We want to know the share of Se replaced by Te at which Zr2SeS3 (single layer) has a mean nearest-neighbour distance of 2.562 Å, to within 0.001 Å. The runs below were done with PBEsol in GPAW. Results can be looked up for the settings 0, 25, 50, 75 and 100 %, but not for any intermediate setting.

At 100 %, the first run gives 2.591 Å.

The first run was made at an extreme setting, and the result was above the target. Only one side of the range is left to try. With 75 % the value is 2.580 Å.

A linear estimate from the last two runs puts the target near 34 %. We use the closest available setting, 25 %, and get 2.565 Å.

Right direction, not far enough. The next run is at 0 %, which gives 2.562 Å.

Since this is within the tolerance, the search is complete.